To locate the biaxial strain in the (0001) plane giving a minimum direct gap of 2.56 eV (within 0.01 eV) for AlGa2InO6 (R3), a series of PBE calculations was run in Quantum ESPRESSO 7.5. The grid of settings comprised -0.75, 0, +0.75 and +1.5 % only.

The search began at +1.5 %, where the value was 2.33 eV. Since the result from the extreme setting used first was too low, all remaining candidates lay on one side of it. The run with +0.75 % followed and yielded 2.42 eV. The straight line through the previous two runs crossed the target at about -0.42 %. At -0.75 %, the setting nearest to this, the value was 2.56 eV. The result met the target of 2.56 eV within the tolerance, so no further runs were made.